The question here is the biaxial strain in the (001) plane at which the in-plane stress of AlGa4InSb6 (Cm) comes to -2.087 GPa, within 0.300 GPa. It is answered by calculations with PBE in VASP 6.6.1. Calculations can be done at -3, -1.5, +1.5 and +3 % and at no other setting.

Starting at -1.5 %, the result is -1.281 GPa. It is known that more stretching needs more tensile stress. With the current value too high, the search continues at -3 %, which yields -2.696 GPa. No available setting meets the target. The target of -2.087 GPa falls between the results of the neighbours -3 % and -1.5 %, neither of which is close enough, and the nearer one is -3 % at -2.696 GPa. Linear interpolation places the target at about -2.4 %.